At which biaxial strain in the (001) plane does the density of Ba2SmCu3O7 (Pmmm) reach 7.21 g/cm³, within 0.01 g/cm³? Calculations with PBEsol in the unnamed plane-wave code answer this. Calculations are available only at the following settings: -1.2, 0, +1.2 and +2.4 %.

Our starting point is 0 %, which gives 7.11 g/cm³. The value so far is too low. Since stretching a crystal usually lowers its density, the next setting should lie on the side this indicates, so we try -1.2 %. It gives 7.21 g/cm³. This lies close enough to the target, and we stop here.